This search looked among 10 crystals that contain indium for one with a mean nearest-neighbour distance of 2.66 Å, within 0.02 Å. Candidates were calculated one after another using PET-OMAD-S in UPET 0.3.1.

The following table lists the mean atomic mass of each candidate, which was known before any calculation.

```
candidate    structure  mean atomic mass (u)
GaIn3Sb2As2        R3m                100.94
AlGa2InP4         P222                 50.64
LiInCl4           R-3m                 43.93
YSc4Ga2InN8       C222                 39.69
AlGa2InP4        P-4m2                 50.64
ScGa3In2N6        P3m1                 47.32
AlIn3Sb2P2        Amm2                 84.61
In3Au2Sn          R-3m                142.85
GaInAs2             Pm                 83.60
In2Pt8P         P4/mmm                165.57
```

Earlier results for crystals that contain indium showed that those with a higher mean atomic mass mostly had a larger mean nearest-neighbour distance. This guided the choice of candidates.

First, AlGa2InP4 (P222) was calculated, giving 2.39 Å. Being too low, this pointed to a crystal with a higher mean atomic mass. The choice was GaIn3Sb2As2, with 100.94 u, and it gave 2.65 Å. This crystal met the target of 2.66 Å and was therefore the one sought.